Among 8 crystals that contain oxygen, a crystal with a minimum direct gap of 2.700 eV within 0.070 eV is sought. The minimum direct gap is calculated for one candidate at a time, with SG4 in VASP. The calculations were performed on structures relaxed in advance with HSE06.

Known values of mean atomic mass for all candidates are given in the following table.

| candidate | structure | mean atomic mass (u) |
|---|---|---|
| AlAgO2 | P6_3/mmc | 41.7 |
| Ca8Bi3PO2 | Amm2 | 72.2 |
| Ca8Bi3AsO2 | Amm2 | 75.3 |
| TeO2 | P2_12_12_1 | 53.2 |
| Ca2SnO4 | Pbam | 37.6 |
| Sr2HfTiO6 | I4/m | 49.8 |
| Ca8Bi3SbO2 | Amm2 | 78.7 |
| BiVO4 | I4_1/amd | 54.0 |

Among crystals that contain oxygen, a higher mean atomic mass has mostly gone with a smaller minimum direct gap in earlier results. The choice of candidate is guided by this.

1. For TeO2, the first candidate, a minimum direct gap of 3.314 eV is obtained.
2. As the last value lies above the target, Ca8Bi3PO2, with a higher mean atomic mass of 72.2 u, follows. It yields 1.147 eV.
3. From a straight line through the two most recent points, a mean atomic mass of about 58.6 u is expected to meet the target. Among those left, BiVO4 (54.0 u) is nearest, and its result is 2.680 eV.

This is the crystal that was looked for. The search is concluded after three runs.